Li16TaNbP8O (R3): control of the volume per atom by variation of the biaxial strain in the (0001) plane

For Li16TaNbP8O (R3), the biaxial strain in the (0001) plane is sought at which a volume per atom of 15.789 Å³ is obtained, with a tolerance of 0.020 Å³. All runs were carried out with PBEsol in VASP 6.6.1. Runs can be carried out at 0, +0.5, +1 and +1.5 % and at no other settings.

The search is started at 0 %, which yields 15.688 Å³. It is known that stretching a crystal usually gives it more volume. With the value so far too low, +1 % was therefore calculated next, giving 15.902 Å³. The last two runs define a straight line that meets the target near +0.47 %. The closest setting that can be used is +0.5 %, which gives 15.794 Å³. The target value, 15.789 Å³, is thus reached within the tolerance, and the search was stopped.